The question is which of 9 films with (110) faces that contain iridium has a surface energy of 1.24 J/m², within 0.06 J/m². The surface energy is calculated with SevenNet-l3i5 in SevenNet, one candidate at a time. Earlier calculations give the following mean nearest-neighbour distances for the candidates:

```
candidate	crystal structure	film	mean nearest-neighbour distance (Å)
IrRu(110)	P4/mmm	5.7 Å	2.719
IrO2(110)	I4_1/amd	4.1 Å	1.937
IrWO5(110)	Amm2	4.1 Å	1.847
LiBeCuIr(110)	F-43m	3.9 Å	2.363
Co2AgIr(110)	Pmmm	6.4 Å	2.528
Ir(110)	fcc	4.1 Å	2.514
MgIr2Si(110)	Heusler	6.3 Å	2.552
TaMnAlIr(110)	F-43m	8.5 Å	2.537
Al2CuIr(110)	Cmme	8.7 Å	2.509
```

A rule of thumb from earlier work on films with (110) faces that contain iridium: where the mean nearest-neighbour distance is larger, the surface energy is mostly higher. This guides the choice here.

For Co2AgIr(110), the first one tried, the surface energy is 1.91 J/m². That is too high, so the next candidate should have a smaller mean nearest-neighbour distance: LiBeCuIr(110), with 2.363 Å. It gives 1.22 J/m². So this crystal is the one, found after two runs.